Here we look for the biaxial strain in the (001) plane at which the density of FeCo3Pt4 (P-4m2) equals 15.958 g/cm³, within 0.010 g/cm³, based on PBEsol calculations in VASP. Runs are available only at the following settings: -0.75, 0, +0.75 and +1.5 %.

The search starts at +0.75 %, which gives 16.049 g/cm³. At this point the value is too high. We know that stretching a crystal usually lowers its density. Following that, the next choice is +1.5 %, and the result is 15.957 g/cm³. That is within the tolerance of the target, so the search ends after two runs in total. An interpolation between the runs puts the point of exactly 15.958 g/cm³ at about +1.492 %.